Searching crystals that contain barium for a target shear modulus

The question here is which of 14 crystals that contain barium has a shear modulus of 70.7 GPa, within 3.0 GPa, with the shear modulus calculated for one candidate at a time at the SevenNet-l3i5 level in SevenNet. The mean nearest-neighbour distance of each candidate is known from earlier calculations and is listed in the following table.

| candidate | mean nearest-neighbour distance (Å) |
|---|---|
| Ba2TiNbO6 (Fm-3m) | 2.21 |
| Ba3ZrSnPbO9 (Amm2) | 2.28 |
| Ba2VInO6 (Fm-3m) | 2.15 |
| BaZr2PbO6 (P4/mmm) | 2.29 |
| BaSrScTaO6 (F-43m) | 2.20 |
| BaSrHfTiO6 (F-43m) | 2.18 |
| BaAl2Ga2 (C2/m) | 2.84 |
| BaCaNb2O6 (P4/mmm) | 2.20 |
| Ba2Bi2Se3O2 (C2/m) | 2.52 |
| BaSrCuP2 (Cmc2_1) | 2.65 |
| BaTiSb2 (I4/mmm) | 3.08 |
| BaSr2Ru3O9 (Cmmm) | 2.16 |
| BaSrRu2O6 (P4/mmm) | 2.17 |
| BaSr2CdFe2O6 (Cm) | 2.20 |

For crystals that contain barium, earlier results show that the mean nearest-neighbour distance and the shear modulus mostly move in opposite directions, with a larger mean nearest-neighbour distance usually coinciding with a lower shear modulus, and the search made use of this.

The first candidate is BaSrRu2O6, whose shear modulus comes out as 62.0 GPa. The value lies below the target, which points to a candidate whose mean nearest-neighbour distance is smaller. For Ba2VInO6, with 2.15 Å, the result is 68.9 GPa. The crystal thus satisfies the requirement, and the search concluded after two runs.